At what thickness of a film with (10-10) faces does the minimum direct gap of CdTe (wurtzite) reach 1.8 eV, to within 0.1 eV? We answer this with calculations using PBEsol in GPAW. In this exercise the calculations can be carried out only at the settings 4, 7.9, 11.9 and 15.8 Å, so the answer must be chosen from among these values.

The first run, at 15.8 Å, gives 1.1 eV. With the first setting taken from one end of the range, the value it gives is too low, and so the search can only continue in one direction. Moving on to 7.9 Å, we obtain 1.4 eV.

Since the last step helped but fell short, we go on to 4 Å, which gives 1.8 eV. The result lies within the tolerance, and the search for 1.8 eV is complete after three runs.